Adjusting biaxial strain in the (001) plane to reach a target in-plane stress in VW3 (Cmmm)

For VW3 (Cmmm), the biaxial strain in the (001) plane is varied until the in-plane stress comes to 2.26 GPa within 0.50 GPa, with each run calculated by PBEsol in VASP 6.6.1. At present, the calculations can be carried out at -1, -0.5, +0.5 and +1 % only.

At -0.5 %, the first result is -2.48 GPa.

So far the result is too low. It is known that more stretching needs more tensile stress. Following this, the search moves to +0.5 % and obtains 2.31 GPa. The search is complete after two runs, since the value meets the tolerance.